## Reaching a target density in InAlSb2 (R3m) by varying the biaxial strain in the (0001) plane

Goal: a density of 4.966 g/cm³ for InAlSb2 (R3m), within 0.010 g/cm³, by choosing the biaxial strain in the (0001) plane. Method: PET-OMAD-S, run in UPET. Only the settings -2, -1, 0, +1 and +2 % are open to us.

First run: at 0 %, the result is 5.038 g/cm³. So far the value is too high. We know that stretching a crystal usually lowers its density. The search therefore moves to +2 %. The result is 4.895 g/cm³. A linear estimate from the last two runs points to about +1.0 %. The closest setting we can use is +1 %. The result there is 4.965 g/cm³. The result is close enough to 4.966 g/cm³. The search is complete after three runs.